Band gap of NaI (rock salt) as a function of pressure

At what pressure is the band gap of NaI (rock salt) equal to 6.80 eV, within 0.01 eV? GLLB-SC calculations in GPAW give the answer. Atomic positions and cells were first relaxed with r2SCAN. The search is limited to 0, 0.5, 1 and 1.5 GPa, as runs at other settings are not possible.

At 0 GPa the result is 6.71 eV. Starting at the extreme setting left a value that is too low. Every remaining setting lies on one side. The next run uses 0.5 GPa and gives 6.75 eV.

A straight line through the two latest runs points to about 1.12 GPa. The run at 1 GPa, closest to it, gives 6.79 eV. This meets the target of 6.80 eV within the tolerance, and the search ends after three runs.